We ask at which share of Sc replaced by Al the lattice parameter a of Sc3GaO6 (R3) reaches 5.19 Å, within 0.02 Å, and answer this with PBEsol calculations in VASP. It should be kept in mind that the calculations were restricted to 0, 33.3, 66.7 and 100 %.

The first run, at 66.7 %, gives 4.98 Å. As the result is too low and the direction of change is not yet known, a second calculation at 33.3 % follows, giving 5.12 Å. The last step went in the right direction but not far enough, so the next run goes further, to 0 %. It gives 5.24 Å. Between the adjacent settings 0 % and 33.3 %, the results enclose the target of 5.19 Å, but each lies outside the tolerance, so no setting qualifies. The closest result, 5.24 Å, comes from 0 %. A linear estimate puts the crossing at about 14 %.

Taken together, the runs described above are shown in the table that follows, in the order they were completed.

| share replaced (%) | a (Å) |
|---|---|
| 66.7 | 4.98 |
| 33.3 | 5.12 |
| 0 | 5.24 |